At what biaxial strain in the (100) plane does Ta3VO10 (Pm) attain an in-plane stress of 2.93 GPa, to within 0.60 GPa? Calculations with PET-MAD-S 1.6 in UPET are used to answer this. Calculations are available only at the following settings: -1.5, -0.75, +0.75 and +1.5 %.

Starting at −1.5 %, one obtains −6.16 GPa.

So far the value is too low. It is known that more stretching needs more tensile stress. The search therefore moves to −0.75 %, and the result is −3.11 GPa.

According to a linear estimate based on the last two runs, the target should be met at about +0.74 %. At +0.75 %, the nearest setting that can be used, the result is 2.95 GPa.

The result lies within the tolerance, so the search is concluded.